# HfTiSiSnO8 (I-4m2): change in volume per atom controlled by pressure

Which pressure gives HfTiSiSnO8 (I-4m2) a change in volume per atom of -5.125 %, to within 0.200 %? SevenNet-0 runs in SevenNet 0.13.0 settle this. The accessible settings are limited to 4, 8, 12 and 16 GPa.

The search starts at 8 GPa, which gives -3.599 %.

The value is above the target, but one run cannot show the direction. At 12 GPa the result is -5.200 %.

This matches the target of -5.125 % within the tolerance, so the search ends after two runs.